Biaxial strain in the (001) plane as a means of setting the strain normal to the plane of ScInN2 (P-4m2)

We determine the biaxial strain in the (001) plane at which the strain normal to the plane of ScInN2 (P-4m2) reaches -1.5 % to within 0.1 %, using SevenNet-l3i5+D3(BJ) calculations performed with SevenNet. Calculations could be carried out only at -1, -0.5, +0.5 and +1 %.

The search starts at +0.5 % and returns -0.7 %.

The current value is too high. As a crystal that is stretched in a plane usually gets thinner across it, the appropriate next setting is +1 %, for which the calculation returned -1.4 %.

This falls within the tolerance, and the search is accordingly concluded.